Search over biaxial strain in the (001) plane for a given volume per atom of ZrHfTiN3 (Imm2)

This search determines the biaxial strain in the (001) plane that gives ZrHfTiN3 (Imm2) a volume per atom of 10.69 Å³ within 0.02 Å³. Each run is a PBEsol calculation in VASP. The available settings are limited to -1.5, -0.75, 0, +0.75 and +1.5 %.

The search begins at +1.5 %, which gives 11.12 Å³. So far the result is too high. It is known that stretching a crystal usually gives it more volume. This points to +0.75 % as the next setting, and it gives 11.01 Å³. From a straight line through the two latest points, the target lies at about -1.43 %. At -1.5 %, the nearest setting, the result is 10.70 Å³. The value falls inside the tolerance, which ends the search.